# Search over share of S replaced by Se for a given lattice parameter a of LiAlS2 (R3m)

For LiAlS2 (R3m), the share of S replaced by Se is varied until the lattice parameter a is within 0.0100 Å of 3.7938 Å. The runs use PBE in GPAW 26.7.0. Only the following settings can be computed: 0, 25, 75 and 100 %.

The search begins at 75 %, which gives 3.9691 Å. This is above the target, and one run does not show which direction lowers it, so a second run is made at 0 %. It gives 3.7963 Å. This is within the tolerance, and the search ends here.